Tuning the density of Ba2TiNbO6 (P4/mmm) by biaxial strain in the (001) plane

Looking for the biaxial strain in the (001) plane that gives Ba2TiNbO6 (P4/mmm) a density of 6.68 g/cm³ (within 0.02 g/cm³). Using LDA in SIESTA. The available settings are -2, -1, 0, +1 and +2 %. Nothing in between can be run.

Run 1, at 0 %, gives 6.62 g/cm³.

-1 % is next, because stretching a crystal usually lowers its density and the value so far is too low. It gives 6.71 g/cm³.

The search ends here. The results for -1 % and 0 % bracket 6.68 g/cm³, but both miss the tolerance. -1 % comes closest with 6.71 g/cm³. A line through the two results hits 6.68 g/cm³ near -0.7 %.